Screening crystals that contain germanium for a set effective electron mass

Among 13 crystals that contain germanium, we search for one with an effective electron mass of 0.496 mₑ, within 0.030 mₑ, calculating each candidate in turn with PBE in GPAW. The structures come from an earlier relaxation with PBEsol.

Earlier calculations already give the minimum direct gap of each candidate, listed below.

```
candidate   structure  minimum direct gap (eV)
Cd2GeSnO6          R3                     0.91
Si3Ge3N8           C2                     3.04
ZrHfGe2O8         I-4                     4.21
Y2SiGeO7           Cm                     4.62
Si2GeO6          C222                     4.77
Al4GeO8          C2/m                     4.02
GeF2       P2_12_12_1                     4.33
HfGeSn2O8          Pm                     2.21
Ge3PbS4            Cm                     1.11
Si2GeO6            C2                     4.97
MgGeO3           C2/m                     3.00
ZrTiGe2O6       Fm-3m                     1.73
CdGeP2          I-42d                     0.89
```

Among crystals that contain germanium, a larger minimum direct gap mostly goes with a larger effective electron mass, according to earlier results. The search uses this to pick its next candidate.

1. First up is MgGeO3, yielding 0.351 mₑ.
2. The result falls short. The next candidate, Al4GeO8, has a larger minimum direct gap of 4.02 eV and yields 0.417 mₑ.
3. That is too low, so we pick a crystal with a larger minimum direct gap: Y2SiGeO7, with 4.62 eV. It gives 0.480 mₑ.

This is the crystal the search is after, found after three runs.